Which crystal, of 10 crystals that contain gallium, reaches a lattice thermal conductivity at 300 K of 29.94 W/(m K), within 2.00 W/(m K)? Candidates are calculated singly with PET-OMat-S in UPET 0.3.1. Each candidate's transverse speed of sound is already known from earlier calculations, as listed below.

```
candidate	structure	transverse speed of sound (km/s)
Ga2In2Sb3As	Pmm2	2.1
GaIn2P3	I-4m2	2.8
AlGa2In2As5	I-4m2	2.5
Al2GaN3	I4/mmm	5.7
AlGaBP3	P3m1	4.3
AlGaInSb3	P3m1	2.1
GaB3P4	P-43m	5.4
GaAs	wurtzite	2.7
GaBP2	P-4m2	4.5
GaN	rock salt	4.3
```

Among crystals that contain gallium, a higher transverse speed of sound has mostly gone with a higher lattice thermal conductivity at 300 K in earlier results. The choice follows this trend.

GaB3P4 comes first. Its lattice thermal conductivity at 300 K is 78.29 W/(m K). That is too high, so the next candidate has a lower transverse speed of sound: GaIn2P3, at 2.8 km/s. It gives 38.89 W/(m K). The last result is too high. A lower transverse speed of sound points to AlGa2In2As5 (2.5 km/s), which gives 14.92 W/(m K). A linear estimate from the last two results gives a transverse speed of sound of about 2.7 km/s. The closest remaining candidate is GaAs, with 2.7 km/s. It gives 28.68 W/(m K). This crystal meets the target of 29.94 W/(m K), and the search ends after four runs.